# Biaxial strain in the (0001) plane as a control parameter for the volume per atom of Li2VBiO6 (R3)

The question addressed here is the biaxial strain in the (0001) plane needed for the volume per atom of Li2VBiO6 (R3) to reach 11.56 Å³ within 0.03 Å³. It is answered by PBEsol calculations run in CP2K 2026.2. Calculations are available only at -1, 0, +1 and +2 %.

The search starts at 0 %, where the result is 11.17 Å³. It is known that stretching a crystal usually gives it more volume. Given a result that is too low, the search continued with +1 %, which gave 11.35 Å³. A straight line through the previous two results crosses the target at about +2.2 %. Taking the nearest available setting, +2 %, yields 11.54 Å³. The value falls within the tolerance, which ends the search after three runs.

The table that follows gives each run from the preceding description in chronological order.

```
strain (%)  volume per atom (Å³)
0                          11.17
1                          11.35
2                          11.54
```